**Looking for a target effective hole mass among crystals that contain lead**

This search goes through 14 crystals that contain lead to find one with an effective hole mass of 2.2 mₑ, within 0.1 mₑ. The effective hole mass is calculated for one candidate at a time, using PBE+D3(BJ) in GPAW 26.7.0. Here is the band gap of each candidate, taken from earlier calculations.

| candidate | structure | band gap (eV) |
|---|---|---|
| SnPbI6 | R3 | 0.63 |
| TiPbI3Cl3 | P3 | 1.18 |
| ZnPb2I6 | P3m1 | 1.42 |
| TiPbI6 | R3 | 0.85 |
| PbO | Pmn2_1 | 1.73 |
| YPbPI2 | P-6m2 | 0.71 |
| CdPb2I6 | P3m1 | 1.92 |
| Ba2SnPbF8 | P4mm | 3.44 |
| Hg2PbSeS2 | I-4m2 | 0.56 |
| Mg2PbI3Br3 | Pm | 2.35 |
| Ca2SnPbF8 | P4mm | 3.34 |
| TiPbBr6 | R3 | 1.42 |
| Sr2SnPbF8 | P4mm | 3.42 |
| ZnPbI4 | P3m1 | 1.39 |

The choice is guided by a trend seen in earlier results for crystals that contain lead: the ones with a larger band gap mostly have a larger effective hole mass. We start with TiPbI6, which gives 0.7 mₑ. That is too low, so we pick a crystal with a larger band gap next: Mg2PbI3Br3, whose band gap is 2.35 eV. It gives 1.5 mₑ. The result is below the target, so we move to a larger band gap and try Ca2SnPbF8, at 3.34 eV. It gives 2.2 mₑ. The result falls inside the tolerance, so this crystal is the one we were after.